Searching oxygen vacancies in crystals that contain oxygen for a target defect formation energy

The search is among 12 oxygen vacancies in crystals that contain oxygen. The target is a defect formation energy of 6.031 eV, within 0.200 eV. Calculations are made singly, with PBEsol in Quantum ESPRESSO.

Values of maximum shift of a host atom from earlier calculations are available for all candidates. They are shown here.

```json
[
  {"candidate": "Ba2HfO4", "crystal structure": "I4/mmm", "defect": "O vacancy (next to 1 Hf), cell of 34 atoms", "max. shift of a host atom (Å)": 0.10},
  {"candidate": "Ba2TiNbO6", "crystal structure": "P4/mmm", "defect": "O vacancy (next to 1 Nb and 1 Ti), cell of 29 atoms", "max. shift of a host atom (Å)": 0.07},
  {"candidate": "Ti3WO8", "crystal structure": "Cmmm", "defect": "O vacancy (site 2 of 3), cell of 23 atoms", "max. shift of a host atom (Å)": 0.34},
  {"candidate": "LaYNb2O8", "crystal structure": "C2", "defect": "O vacancy (site 1 of 4), cell of 23 atoms", "max. shift of a host atom (Å)": 0.18},
  {"candidate": "BaSrTi2O6", "crystal structure": "P4mm", "defect": "O vacancy (site 4 of 4), cell of 29 atoms", "max. shift of a host atom (Å)": 0.17},
  {"candidate": "WMoPb2O8", "crystal structure": "I-4", "defect": "O vacancy (next to 1 W), cell of 23 atoms", "max. shift of a host atom (Å)": 0.66},
  {"candidate": "AlGaIn2O6", "crystal structure": "P-6m2", "defect": "O vacancy (next to 1 Ga and 3 In), cell of 29 atoms", "max. shift of a host atom (Å)": 0.15},
  {"candidate": "Au2O", "crystal structure": "Pn-3m", "defect": "O vacancy, cell of 23 atoms", "max. shift of a host atom (Å)": 0.36},
  {"candidate": "Hf3TiO8", "crystal structure": "P-43m", "defect": "O vacancy (3-fold site), cell of 23 atoms", "max. shift of a host atom (Å)": 0.11},
  {"candidate": "La5YO9", "crystal structure": "Cm", "defect": "O vacancy (site 9 of 9), cell of 29 atoms", "max. shift of a host atom (Å)": 0.07},
  {"candidate": "CoO", "crystal structure": "R-3m", "defect": "O vacancy, cell of 27 atoms", "max. shift of a host atom (Å)": 0.16},
  {"candidate": "Hf4Ti2SiGeO16", "crystal structure": "P-4m2", "defect": "O vacancy (site 2 of 4), cell of 23 atoms", "max. shift of a host atom (Å)": 0.15}
]
```

For oxygen vacancies in crystals that contain oxygen, earlier results indicate that a larger maximum shift of a host atom mostly goes with a lower defect formation energy. The candidates are chosen with this in mind.

The first candidate is the O vacancy in WMoPb2O8. Its defect formation energy comes out as 4.993 eV.

The value is too low. The next candidate, the O vacancy in Au2O, has a smaller maximum shift of a host atom (0.36 Å). For it, 0.356 eV is obtained.

Against the rule of thumb, the O vacancy in Au2O led away from the target. Clearly, the maximum shift of a host atom does not decide everything. Further candidates are tried. Since the value is too low, the next candidate should have a smaller maximum shift of a host atom. We chose the O vacancy in Ba2TiNbO6, with 0.07 Å, and found 6.241 eV.

The value is too high. The next candidate, the O vacancy in Ba2HfO4, has a larger maximum shift of a host atom (0.10 Å). For it, 6.358 eV is obtained.

The result for the O vacancy in Ba2HfO4 moved away from the target. This goes against the rule of thumb. So the maximum shift of a host atom is not all that counts. The search is continued. As the value was too high, the O vacancy in AlGaIn2O6 was taken next because of its larger maximum shift of a host atom of 0.15 Å. A value of 4.478 eV was obtained.

The last two results are joined by a straight line. It meets the target near a maximum shift of a host atom of 0.11 Å. So the O vacancy in Hf3TiO8 is taken, at 0.11 Å, and gives 6.140 eV.

With this crystal, the search is complete after six runs.